This section searches for the biaxial strain in the (0001) plane that brings the density of ZrNb3C4 (R-3m) to 7.49 g/cm³, to within 0.02 g/cm³, using PBEsol calculations in Quantum ESPRESSO. For this question the available settings are -1, 0, +1 and +2 %. No other values can be computed.

Starting at 0 %, the calculation gives 7.62 g/cm³. It is known that stretching a crystal usually lowers its density. As the value obtained so far is too high, the search moves to +1 %, and the result there is 7.53 g/cm³.

Moving on in the same direction, the next run at +2 % gives 7.43 g/cm³. Neither of the adjacent settings +1 % and +2 % gives a result within the tolerance, although the target of 7.49 g/cm³ lies between them. The nearer one is +1 %, with 7.53 g/cm³. If the result varied linearly between them, the target would be reached at about +1.4 %.